Selection from crystals of four elements by formation energy

Among 13 crystals of four elements, one with a formation energy of −0.8720 eV/atom within 0.1000 eV/atom is searched for. Each candidate is calculated in turn with MACE-MPA-0+D3(BJ) using MACE. Values of mean nearest-neighbour distance already calculated for the candidates are collected in the following table.

<table>
<tr><th>candidate</th><th>mean nearest-neighbour distance (Å)</th></tr>
<tr><td>YInCO (P6_3mc)</td><td>2.24</td></tr>
<tr><td>YSc2AlO6 (P-6m2)</td><td>2.02</td></tr>
<tr><td>KScHf2O6 (P4/mmm)</td><td>2.17</td></tr>
<tr><td>HfPtSe3S (Pm)</td><td>2.50</td></tr>
<tr><td>Al6Sb4AsP (C222)</td><td>2.52</td></tr>
<tr><td>NaSbP2Se6 (C2)</td><td>2.34</td></tr>
<tr><td>ZrTiPb2O6 (I4mm)</td><td>2.06</td></tr>
<tr><td>K3Ca2SbO6 (Fddd)</td><td>2.25</td></tr>
<tr><td>InAuP2O6 (C2)</td><td>1.68</td></tr>
<tr><td>Sc2TaNbO8 (P2)</td><td>1.96</td></tr>
<tr><td>LaScHf2O7 (C2)</td><td>2.02</td></tr>
<tr><td>ScGaIn2As4 (P3m1)</td><td>2.58</td></tr>
<tr><td>W2Mo2SeS7 (Pm)</td><td>2.41</td></tr>
</table>

Among crystals of four elements, a larger mean nearest-neighbour distance has mostly been found together with a higher formation energy in earlier calculations, and the search is guided accordingly. First, YSc2AlO6 is calculated. Its formation energy is −3.4093 eV/atom. This is too low, so a crystal with a larger mean nearest-neighbour distance is taken next: Al6Sb4AsP, with 2.52 Å. It gives −0.1845 eV/atom. The linear estimate based on the last two results is a mean nearest-neighbour distance of 2.41 Å. W2Mo2SeS7, with 2.41 Å, is the closest candidate left, and −0.9279 eV/atom is obtained. With three runs made in total, this crystal is identified as the one sought.